**On finding a specified maximum zone-centre phonon frequency without LO shift among crystals of three elements**

The question is which of 13 crystals of three elements has a maximum zone-centre phonon frequency without LO shift of 544 cm⁻¹, within 20 cm⁻¹. The maximum zone-centre phonon frequency without LO shift is calculated for one candidate at a time with PET-MAD-S 1.6 in UPET.

The following table lists the candidates together with their volume per atom, taken from earlier calculations.

| candidate | volume per atom (Å³) |
|---|---|
| Al8As5P3 (Cm) | 22.002 |
| GaIn3Te4 (Cmmm) | 29.144 |
| SrZnSi3 (I4mm) | 19.047 |
| Pt2WMo (Pm) | 15.285 |
| Ta3NbC2 (P3m1) | 13.887 |
| TaVP2 (Pmm2) | 14.530 |
| Li2CuAs (Heusler) | 13.304 |
| Cd2AsCl (R3m) | 29.271 |
| ZnPb3Te4 (Cmmm) | 32.164 |
| Al3Pd4Sn (R3) | 15.406 |
| HfTaAl4 (F-43m) | 16.149 |
| Na2NiO2 (Immm) | 12.182 |
| Sc3TiN4 (Pm-3m) | 10.791 |

Among crystals of three elements, a larger volume per atom has mostly gone with a lower maximum zone-centre phonon frequency without LO shift in earlier results, and the choice is made accordingly.

The first candidate is Li2CuAs, whose maximum zone-centre phonon frequency without LO shift comes out as 391 cm⁻¹. Being below the target, the result points to a crystal with a smaller volume per atom. For Sc3TiN4, with 10.791 Å³, the calculation gives 546 cm⁻¹. The crystal sought has thereby been found, after two runs in total.